## Which biaxial strain in the (001) plane gives CoAuSe2C2 (Pc) the volume per atom we want?

Using PBE in the unnamed plane-wave code, I look for the biaxial strain in the (001) plane at which the volume per atom of CoAuSe2C2 (Pc) equals 13.66 Å³, within 0.02 Å³. Runs are available at -1.5, -1, -0.5 and 0 % and at no other setting.

At -1.5 %, the first result is 13.44 Å³. The current result is too low. I use the fact that stretching a crystal usually gives it more volume to choose the side, and run -0.5 %. The result is 13.66 Å³. That meets the target: at -0.5 %, the result is 13.66 Å³, after two runs in total.